Target: a net spin moment per atom of 0.429 μB, give or take 0.050 μB. Candidates: 8 crystals that contain iron. Method: PBE in SIESTA 5.4.2, one crystal per run. Structure relaxation was done separately, with PBEsol.

The table lists the density of states near the Fermi level of every candidate, taken from earlier calculations.

```
candidate	DOS within 0.2 eV of the Fermi level (states/eV per atom)
Fe2NiPt (Pmmm)	0.596
Fe2Ni2Pd3Pt (Amm2)	0.739
LaFeS3 (cubic perovskite)	0.733
FeCoB2 (I-4m2)	0.518
Fe2CoRh (Heusler)	0.846
AlFeBi2O6 (Fm-3m)	0.507
SrLaFe2O6 (R32)	0.327
ScHfFe4 (F-43m)	0.669
```

In earlier results for crystals that contain iron, density of states near the Fermi level and net spin moment per atom mostly rise together: a higher density of states near the Fermi level, a larger net spin moment per atom. That tells us where to look.

Starting with Fe2Ni2Pd3Pt, we get a net spin moment per atom of 1.153 μB. The result is above the target, so we move to a lower density of states near the Fermi level. FeCoB2 has 0.518 states/eV per atom and gives 0.402 μB. That fits, so the search stops with this crystal after two runs.